A wanted band gap sought among crystals that contain silicon

Calculations with PBEsol+D3(BJ) in SIESTA are made for one candidate at a time, to find which of 11 crystals that contain silicon has a band gap of 2.3 eV within 0.2 eV.

The mean atomic mass of each candidate is already known and is listed below.

| candidate | structure | mean atomic mass (u) |
|---|---|---|
| SiC | zinc blende | 20.05 |
| GeSiC2 | P3m1 | 31.18 |
| SiS2 | I-42d | 30.74 |
| SiO2 | P6_222 | 20.03 |
| In2Si2O7 | C2/m | 36.16 |
| SiO2 | I-4m2 | 20.03 |
| SiO2 | I4_1/amd | 20.03 |
| Si3GeO8 | Cmmm | 23.74 |
| SiO2 | P3_121 | 20.03 |
| SiO2 | rutile | 20.03 |
| Si2GeSnO8 | Pm | 31.29 |

Among crystals that contain silicon, a smaller band gap is mostly seen where the mean atomic mass is higher, according to earlier results. This guides the selection. A band gap of 5.3 eV is obtained for the first candidate, SiO2 (rutile). The result exceeds the target, and a candidate with a higher mean atomic mass is therefore chosen, namely GeSiC2 (31.18 u). It yields 2.2 eV. The target value of 2.3 eV is reached with this crystal, after two runs in total.